Selecting from crystals of space group P2/m by their lattice parameters b

Calculations with vdW-DF-cx, carried out in SIESTA for one candidate after another, are used to find which of 10 crystals of space group P2/m has a lattice parameter b of 2.913 Å within 0.020 Å. Already available for all candidates is the mean atomic mass, listed in the following table.

```
candidate	mean atomic mass (u)
HfTeSe	128
TaPtSe4	115
YSc2AlN4	33
Pb8SeS7	123
NbPtSe4	101
VCrTe4	102
Ti3WO8	38
VPtSe4	94
ZrHf5N6	89
AlIn5Ni2	90
```

Previous results for crystals of space group P2/m indicate that a higher mean atomic mass mostly comes with a larger lattice parameter b. Candidates are chosen with this in mind. Calculated first, TaPtSe4 has a lattice parameter b of 3.644 Å. Being too high, the value points to a lower mean atomic mass. Accordingly, Ti3WO8 (38 u) is calculated next, giving 2.922 Å. Since this falls within the tolerance, the search is complete and this crystal is the answer.